## Screening of crystals that contain scandium for a target effective hole mass

Which of 9 crystals that contain scandium has an effective hole mass of 0.714 mₑ, within 0.060 mₑ? The effective hole mass is calculated with PBE in VASP 6.6.1, one candidate at a time. The table below lists the candidates together with their minimum direct gap, as obtained in earlier calculations.

| candidate | structure | minimum direct gap (eV) |
|---|---|---|
| Sc2GaIn2Sb5 | Imm2 | 0.575 |
| Sc3GaInN5 | R3m | 1.749 |
| ScInN2 | P-3m1 | 1.161 |
| LaSc2AlN4 | P2/m | 0.373 |
| YSc2GaN4 | I4/mmm | 0.545 |
| Sc2GeSnO6 | R3 | 2.203 |
| NaSc2NbO6 | P4mm | 2.012 |
| LaSc2In2N5 | R3m | 1.290 |
| YScTa2O8 | I-4 | 4.034 |

The choice is guided by earlier results for crystals that contain scandium, in which the effective hole mass is mostly larger where the minimum direct gap is larger.

The first crystal calculated is YSc2GaN4, with an effective hole mass of 0.403 mₑ. Too low a value calls for a larger minimum direct gap, and ScInN2, with 1.161 eV, is calculated next, yielding 0.424 mₑ. Since the result is too low, a larger minimum direct gap is required. The candidate Sc3GaInN5 (1.749 eV) gives 0.628 mₑ. By a straight line through the last two points, the target lies near a minimum direct gap of 1.997 eV. NaSc2NbO6, with 2.012 eV, comes closest and gives 1.663 mₑ. On the basis of the results obtained and the rule by which the search was guided, the wanted crystal is expected to have a minimum direct gap between 1.749 eV and 2.012 eV. No untried candidate falls within this range, and the search is therefore closed without a match. The closest result, 0.628 mₑ, was obtained for Sc3GaInN5.